**Target mean nearest-neighbour distance for Si3Ge3N8 (Pm): search over the share of Ge replaced by Zr**

The question is at which share of Ge replaced by Zr the mean nearest-neighbour distance of Si3Ge3N8 (Pm) reaches 1.82 Å, within 0.01 Å. It is answered by PBEsol calculations in the unnamed plane-wave code. Runs may be carried out at 0, 33.3, 66.7 and 100 %, and at no other settings.

At 0 %, a value of 1.76 Å is found in the first run.

Too low a value was returned by the first run, made at an extreme setting. This left settings on a single side, of which 66.7 % was taken next. It gave 1.80 Å.

The search is continued in the same direction, to 100 %. This gives 1.82 Å.

The target of 1.82 Å is reached within the tolerance. No further settings were tried.